Calculations with PBE, performed in SIESTA, are used to locate the biaxial strain in the (11-20) plane at which NaRhO2 (R-3m) has a density of 5.66 g/cm³, within 0.01 g/cm³. Within this study, a crystal can be computed at 0, +1, +2 and +3 % only.

An initial run is made at 0 %, and it gives 5.83 g/cm³. It is well established that stretching a crystal usually lowers its density. As the current result was too high, the setting +1 % was the sensible next choice, and it returned 5.74 g/cm³.

The two latest results, joined by a straight line, suggest about +1.9 %. At +2 %, the closest available value, the calculation gives 5.66 g/cm³. With this result inside the tolerance, the search is complete after three runs.